The task is to find the biaxial strain in the (0001) plane that gives Ti3NbC4 (R-3m) a strain normal to the plane of -0.679 %, to within 0.100 %. The runs use MACE-MPA-0 in MACE. Calculations are available only at the following settings: -2, -1, +1 and +2 %.

The first run, at -1 %, gives 0.665 %. The value so far is too high. Since a crystal that is stretched in a plane usually gets thinner across it, the next run moves to +1 %, which gives -0.637 %. This lies within the tolerance of the target, so the search ends after two runs.